# Identifying, among crystals that contain germanium, a crystal with a specified shear modulus

The search covers 12 crystals that contain germanium, of which one with a shear modulus of 170 GPa, to within 3 GPa, is required. Each candidate is calculated individually with PBEsol in GPAW. For each candidate, the volume per atom has been determined in earlier calculations. These values are collected below.

| candidate | volume per atom (Å³) |
|---|---|
| NbRuGe (P-6m2) | 15.074 |
| TiGeN2O (Cc) | 15.528 |
| Si2Ge2SnC (P3m1) | 19.466 |
| Ge3N4 (Fd-3m) | 10.021 |
| GeTe (NiAs type) | 26.030 |
| GeC (rock salt) | 10.266 |
| GePbC2 (P-4m2) | 14.769 |
| ZnBeGeSnP4 (I-4) | 19.755 |
| Li4Ga4Si3Ge (P-43m) | 16.997 |
| ZnGeCS (Pmm2) | 15.460 |
| Si7Ge (P-4m2) | 20.442 |
| GeSn3Te4 (Pm-3m) | 29.623 |

Earlier results for crystals that contain germanium show that those with a larger volume per atom mostly have a lower shear modulus, and this guides the choice of candidates.

For GeSn3Te4, the first candidate, the calculation yields 35 GPa. To raise the result, the search moves to a smaller volume per atom, selecting GeC (10.266 Å³). The value obtained is 120 GPa. The result lies below the target. A candidate with a smaller volume per atom is therefore selected, namely Ge3N4, at 10.021 Å³, and its calculation yields 169 GPa. Accordingly, this is the crystal that was looked for, and no further candidates need be examined.